In this protocol the biaxial strain in the (0001) plane is varied until the maximum atomic spin moment of Al3CoCu3 (R3m), calculated with PBEsol in VASP, matches 0.517 μB within 0.004 μB. Only the settings -1.2, 0, +1.2 and +2.4 % are admissible in the runs, which means that the search proceeds over these values alone.

We begin at 0 %, where the calculation yields 0.551 μB. The result lies above the target. One run alone does not reveal the direction in which to move, so we try +1.2 % next and obtain 0.577 μB. A straight line through the last two runs reaches the target at about −1.6 %. The nearest available setting is −1.2 %, and there the calculation gives 0.517 μB. The target of 0.517 μB is thus met within the tolerance, which concludes the search.